The task was to find the thickness of a film with (010) faces that brought the mean nearest-neighbour distance of FeAs2 (Pnnm) to 2.3523 Å, within 0.0008 Å. Calculations were done with PET-OMat-S in UPET 0.3.1. The available runs covered 9, 12, 15 and 18 Å and no other settings.

A first run at 9 Å gave 2.3373 Å.
With the first run at one end of the range and its value too low, the remaining settings all lay on one side. We ran 12 Å next and obtained 2.3481 Å.
The direction was right but the step too small, so we tried 15 Å. This gave 2.3518 Å.
This was within the tolerance, and the search ended after three runs.